Which strain along [100] under uniaxial stress brings the density of CaNb2PbO6 (Amm2) to 6.938 g/cm³, give or take 0.008 g/cm³? The answer comes from PBEsol calculations in VASP. At present, the runs are limited to -4.5, -3, -1.5 and 0 %.

The first run, at 0 %, gives 6.915 g/cm³. It is known that stretching a crystal usually lowers its density. With the current value too low, the next setting is -1.5 %, and it gives 6.954 g/cm³. Neither -1.5 % nor 0 % gives a result within the tolerance, even though these neighbouring settings enclose the target of 6.938 g/cm³. The better of the two is -1.5 %, at 6.954 g/cm³. A linear estimate between them puts the target at about -0.9 %.